## Finding the strain along [001] under uniaxial stress at which Cu2As2O7 (C2/m) reaches a target transverse strain

Calculations with PBEsol in VASP 6.6.1 are used to determine the strain along [001] under uniaxial stress at which the transverse strain of Cu2As2O7 (C2/m) equals 0.59 %, within a tolerance of 0.05 %. Calculations can be carried out only at the following settings: -1.6, -0.8, +0.8 and +1.6 %.

A first calculation is made at +0.8 %. The result is -0.23 %. Because the current value is too low and a crystal that is stretched in one direction usually shrinks across it, the setting is moved accordingly. The run at -0.8 % gives 0.25 %. A straight line through the last two runs reaches the target at about -1.93 %. The nearest available setting is -1.6 %, which gives 0.56 %. The result falls within the tolerance, and the search stops after three runs.